The task is to find the biaxial strain in the (100) plane that brings the minimum direct gap of Al5GaP6 (Cm) to 3.259 eV, within 0.020 eV. Each run is a PBE0@PBE calculation in GPAW 26.7.0. Before these calculations, all structures had been relaxed with PBEsol. Runs are available only at 0, +1, +2 and +3 %.

We begin at 0 %. The result is 3.340 eV. The search starts at the edge of the range of settings. That first value is already too high. So every remaining candidate lies on one side. Next comes +2 %. The result is 3.097 eV. By a linear estimate, the target lies at about +0.7 %. The nearest setting available is +1 %, which yields 3.247 eV. The target was 3.259 eV. This result lies within the tolerance, so we stop after three runs.